The question was which strain along [0001] under uniaxial stress brings the Fermi velocity of Cd2TeSe (R-3m) to 4.742 ×10⁵ m/s, give or take 0.030 ×10⁵ m/s. I answered it with PBEsol runs in Quantum ESPRESSO. We can only run it at -1.2, 0, +1.2 and +2.4 %.

At +2.4 %, the result was 5.182 ×10⁵ m/s. My first run was at an end of the range. The value came out too high. That leaves settings on one side only, so I moved to +1.2 %. It gives 4.962 ×10⁵ m/s. A straight line through the two latest results hits the target near 0.0 %. The nearest setting is 0 %, and there the result was 4.742 ×10⁵ m/s. This lies within the tolerance of the target. The search took three runs.